So here's the problem: of 12 crystals of space group P4/mmm, which one has an elastic constant C44 of 38 GPa, to within 6 GPa? We'll compute the elastic constant C44 one candidate at a time, with PET-MAD-S 1.6 in UPET 0.3.1. Earlier calculations give us the volume per atom for each candidate. They are collected here:

| candidate | volume per atom (Å³) |
|---|---|
| NaCuBr2 | 22.10 |
| Sr2VGaO6 | 11.49 |
| Sc5InN6 | 11.50 |
| YHfRu2 | 18.33 |
| HfTa3C4 | 11.40 |
| TiNb3 | 17.93 |
| TaAl6Cu | 15.11 |
| Sc2AlN3 | 10.40 |
| Cs2ScAgCl6 | 29.65 |
| TaWGe4 | 15.50 |
| Rb2CaZnF6 | 15.79 |
| CdSnTeSe | 27.66 |

Among crystals of space group P4/mmm, a larger volume per atom has mostly gone with a lower elastic constant C44 in earlier results, so we can use the volume per atom as a guide. We start with Sc2AlN3, and its elastic constant C44 comes out at 197 GPa. Since that's too high, we look for a larger volume per atom. For CdSnTeSe the volume per atom is 27.66 Å³, and the result is 17 GPa. The result is below the target, so we pick a crystal with a smaller volume per atom, namely NaCuBr2 at 22.10 Å³, and get 12 GPa. Against what the rule of thumb suggests, NaCuBr2 takes us further from the target, which shows the volume per atom isn't the whole story. Since that's too low, we look for a smaller volume per atom. For YHfRu2 the volume per atom is 18.33 Å³, and the result is 38 GPa. This is close enough to the target of 38 GPa, so the search can stop with this crystal.